## WMo3Se2S6 (Pm): band gap as a function of strain along [010] under uniaxial stress

The aim was to find the strain along [010] under uniaxial stress at which the band gap of WMo3Se2S6 (Pm) reached 1.340 eV, within 0.006 eV. This was determined by calculations with GLLB-SC in GPAW. These calculations were performed on structures relaxed in advance with r2SCAN+D3(BJ). No settings other than -1, -0.5, 0, +0.5 and +1 % could be used for the runs.

The first run, at −1 %, gave 1.383 eV. Because the opening run sat at an extreme of the range and its result exceeded the target, the search continued from the one side left open. Setting −0.5 % was tried next and yielded 1.366 eV. The direction of the last step was correct, but the target had not yet been reached. A run at +0.5 % gave 1.306 eV. A straight line through the last two results reached the target at about −0.07 %. The nearest available setting was 0 %, which gave 1.339 eV. This met the target of 1.340 eV within the tolerance, and no further runs were made.